**Locating a crystal of specified energy above the bulk among sheets that contain selenium**

Among 11 sheets that contain selenium, one is sought whose energy above the bulk lies within 0.005 J/m² of 0.393 J/m². The energy above the bulk is obtained candidate by candidate from PBE+D3(BJ) calculations in Quantum ESPRESSO 7.5.

Earlier calculations give the mean nearest-neighbour distance of every candidate, as set out in the following table.

```
candidate          form  mean nearest-neighbour distance (Å)
SiSeS          2 layers                                 2.37
Sb2SeSI2   single layer                                 2.75
ZnBi2Se4       2 layers                                 2.78
Sn4SeS7        2 layers                                 2.60
Al2SeS     single layer                                 2.38
GaInSe2    single layer                                 2.57
In4Se3S        2 layers                                 2.61
BiSbSe3        2 layers                                 2.86
Ga2SeS         3 layers                                 2.41
Bi2TeSe2       2 layers                                 2.94
SnSe2          2 layers                                 2.73
```

Within sheets that contain selenium, earlier work shows that a higher energy above the bulk is mostly found together with a larger mean nearest-neighbour distance, and candidates are chosen accordingly.

The search begins with Sb2SeSI2, which gives 0.541 J/m². With the result above the target, SiSeS follows, having a mean nearest-neighbour distance of 2.37 Å, which is smaller. Its result is 0.396 J/m². The result falls within the tolerance of the target, so this is the crystal being sought.